Search over strain along [0001] under uniaxial stress for ZnCd3Te2Se2 (P3m1), target maximum zone-centre phonon frequency without LO shift 209.60 cm⁻¹ within 0.50 cm⁻¹, using PBE in VASP. Only -4.5, -3, -1.5 and 0 % are available as settings.

Start at 0 %, giving 202.61 cm⁻¹.

Value too low at the extreme setting of the first run. That leaves settings on one side only. Next: -3 %, giving 209.57 cm⁻¹.

This lies within tolerance. No further runs are needed.